You wanted to know what share of Sc replaced by Al brings the lattice parameter c of Sc5InN6 (C2/m) to 5.579 Å, give or take 0.020 Å. I ran PBE calculations in Quantum ESPRESSO 7.5 to find out. Bear in mind that the only settings available for runs are 0, 20, 60, 80 and 100 %.

Starting at 80 %, I obtained 5.270 Å.

This falls short of the target. With only one point it is unclear in which direction to move, so the next run was at 100 %, which gave 5.155 Å.

A straight line through the last two runs reaches the target at about 26 %. The nearest available setting is 20 %, which gave 5.499 Å.

Fitting a straight line to the last two runs points to about 1 %. The run at 0 %, as close to that as the settings allow, gave 5.565 Å.

That falls within the tolerance, so no further runs were needed.

In case it's useful, here is the full set of runs, in the order they were done.

| share replaced (%) | c (Å) |
|---|---|
| 80 | 5.270 |
| 100 | 5.155 |
| 20 | 5.499 |
| 0 | 5.565 |